Sought is the biaxial strain in the (110) plane that brings the volume per atom of BaMnAsP (I4/mmm) to 21.9 Å³, to within 0.1 Å³, as calculated with PET-OMat-S in UPET. Only the following settings are available: -1.6, -0.8, 0, +0.8 and +1.6 %.

A first calculation at +1.6 % yields 22.6 Å³. Known from physics: stretching a crystal usually gives it more volume. With the current value too high, the search moves to +0.8 % and obtains 22.4 Å³. Further in the same direction, at 0 %, the result is 22.1 Å³. Next comes -0.8 %, the available setting nearest to -0.53 %, where a straight line through the last two runs reaches the target. It gives 21.9 Å³. The search therefore ends here, after four runs, with a result close enough to 21.9 Å³.